Our aim was to locate the biaxial strain in the (100) plane at which Ag2PH2Cl (Pm) has a strain normal to the plane of -0.366 %, allowing a deviation of 0.090 %, and we did this through a series of PBE+D3(BJ) calculations in GPAW 26.7.0. The calculations could only be carried out at -1, -0.5, +0.5 and +1 %, so the answer has to be read from these settings.

Our starting point was -1 %, where the calculation gave 0.939 %. The value obtained so far was too high, and since a crystal that is stretched in a plane usually gets thinner across it, the search moved to +0.5 %, which gave -0.425 %. That is close enough to the target of -0.366 %, and no further runs were needed.